We look for the crystal among 14 crystals of four elements whose minimum direct gap is 2.707 eV, within 0.200 eV, and calculate the minimum direct gap of one candidate at a time with r2SCAN in GPAW. A prior relaxation with PBEsol supplies the crystal structures for these calculations.

The following table gives the known mean atomic mass of all candidates.

| candidate | mean atomic mass (u) |
|---|---|
| MgTiSb2S6 (R3) | 50.81 |
| ScGaCu2O4 (C2/m) | 38.22 |
| Sc2GaInSe6 (R3) | 74.83 |
| AlGaAg2O4 (P-3m1) | 47.06 |
| Zr2HfTiO8 (I-42m) | 44.73 |
| NaLaTi2O6 (I-42m) | 35.36 |
| LuAl2GaO6 (R3) | 39.47 |
| Cs2TaNbO6 (P4/mmm) | 63.57 |
| NaBiTeSe (R3m) | 109.64 |
| ScGaB2N4 (P-42m) | 24.04 |
| Cs2AlAgF6 (Fm-3m) | 51.47 |
| Ba2TiPbO6 (Fm-3m) | 62.57 |
| MgHfB2O6 (R-3) | 32.04 |
| ZrHfSiO6 (P2) | 43.75 |

Among crystals of four elements, a higher mean atomic mass mostly goes with a smaller minimum direct gap, as earlier results show. The search uses this to pick candidates.

1. For the first candidate, ScGaCu2O4, the calculation gives 1.688 eV.
2. Too low, so we pick a crystal with a lower mean atomic mass. The choice is ScGaB2N4, at 24.04 u, which gives 2.979 eV.
3. The linear estimate from the two latest results points to a mean atomic mass near 27.03 u. The closest remaining candidate is MgHfB2O6, at 32.04 u, which yields 5.741 eV.
4. For MgHfB2O6, the value moves the wrong way despite its mean atomic mass, which shows the limits of the rule of thumb. The search continues. To bring the result down, the next candidate is NaLaTi2O6, whose mean atomic mass of 35.36 u is higher. It gives 2.558 eV.

This meets the target of 2.707 eV, so this crystal is the one sought.